We search for the strain along [0001] under uniaxial stress that sets the volume per atom of CdZnS2 (R3m) to 22.849 Å³ within 0.010 Å³. Each run uses PET-OMat-S in UPET. Calculations are available only at -2.4, -1.6, -0.8 and 0 %.

We begin with -0.8 %, which gives 23.011 Å³. The current result is too high. It is known that stretching a crystal usually gives it more volume. This points to -2.4 %, which yields 22.850 Å³. With this result inside the tolerance, the search stops.